We want to find the pressure that brings the mean nearest-neighbour distance of Al3Cu2Ir (Fmm2) to 2.412 Å, with a tolerance of 0.001 Å, using PET-MAD-S 1.6 calculations in UPET. Only the settings 0, 1.5, 3 and 6 GPa are open to calculation, so the search proceeds over this list alone.

A first calculation at 6 GPa yields 2.395 Å.

At this stage the value is too low. It is known that pressure usually brings the atoms closer together, and so the setting 1.5 GPa should bring the value closer to the target. The run gives 2.413 Å. Since this is close enough to the target of 2.412 Å, no further runs are needed.